Using LDA in SIESTA, we calculated the electron affinity of one candidate at a time, looking among 11 sheets that contain sulfur for a value of 5.465 eV within 0.070 eV. All crystal structures had been relaxed beforehand with PBE+D3(BJ).

The band gap of each candidate was already known from earlier calculations and is listed below.

```
candidate          form  band gap (eV)
ZrS2           4 layers            0.8
Mo2SeS3    single layer            1.7
PtSnSe2S2      3 layers            0.4
MoSeS          4 layers            0.6
Ga8Se7S    single layer            2.0
Hf4TiS10       2 layers            0.5
InS            4 layers            0.9
In4Se3S    single layer            1.7
NbSeSBr2   single layer            1.4
GeSn3Se7S      2 layers            0.3
Ga4Te2SeS  single layer            1.5
```

The choice was guided by earlier results for sheets that contain sulfur: among them, a larger band gap mostly came with a smaller electron affinity.

The search started with ZrS2. Its electron affinity was 5.554 eV. Since the last result was too high, a candidate with a larger band gap was taken. For NbSeSBr2 (1.4 eV), 3.878 eV was obtained. From the last two results, a linear estimate gave a band gap of about 0.8 eV. Of those not yet calculated, InS was nearest at 0.9 eV. It gave 5.120 eV. The search was closed after three runs. Based on what had been computed and on the rule that steered the choice of candidates, a band gap between 0.8 eV and 0.9 eV was expected for the wanted crystal. No untried candidate fell between those bounds. The result nearest to the goal was 5.554 eV, obtained for ZrS2.